Finding the biaxial strain in the (0001) plane that gives ZnSnO3 (R32) a chosen mean nearest-neighbour distance

For ZnSnO3 (R32), the mean nearest-neighbour distance is to reach 2.019 Å, within 0.002 Å. The biaxial strain in the (0001) plane needed for this is found with PET-OMAD-S calculations in UPET 0.3.1. The calculations cover only the settings -2.4, -1.2, 0, +1.2 and +2.4 %.

At 0 %, the first run gives 2.030 Å. So far the value is too high. It is known that stretching a crystal usually moves its atoms apart. The search therefore moves to -1.2 %, which gives 2.019 Å. The search ends here. At -1.2 %, the value is 2.019 Å, within the tolerance. It took two runs.